# Crystals that contain sulfur: looking for a given formation energy

We are looking for a crystal among 10 crystals that contain sulfur whose formation energy is −0.65 eV/atom, give or take 0.03 eV/atom. Each candidate is calculated separately with PBEsol in VASP 6.6.1. For every candidate, the mean atomic mass is known beforehand and listed here.

| candidate | structure | mean atomic mass (u) |
|---|---|---|
| FeGeSeS | Pmc2_1 | 60 |
| Cd2SeS | P4/mmm | 84 |
| Ge3Te2S | Cm | 84 |
| Zn3Cd3SeS5 | Cm | 64 |
| Mg2ZnCdS4 | R-3m | 44 |
| GaInCdS4 | P222 | 61 |
| SrLi2Ta2S7 | I4/mmm | 57 |
| In2SeS2 | Cc | 75 |
| Cd4TeSeS2 | Pmm2 | 90 |
| Zn2InAgS4 | I-42m | 60 |

We can use a trend from earlier results here. For crystals that contain sulfur, those with a higher mean atomic mass mostly also have a higher formation energy. The search begins with SrLi2Ta2S7. Its formation energy is −1.16 eV/atom. Since the result is too low, the next candidate should have a higher mean atomic mass. We take In2SeS2 (75 u) and get −0.53 eV/atom. That is too high, so we move to a crystal with a lower mean atomic mass: Zn3Cd3SeS5, at 64 u. It gives −0.67 eV/atom. With this result, the crystal we were after has been found.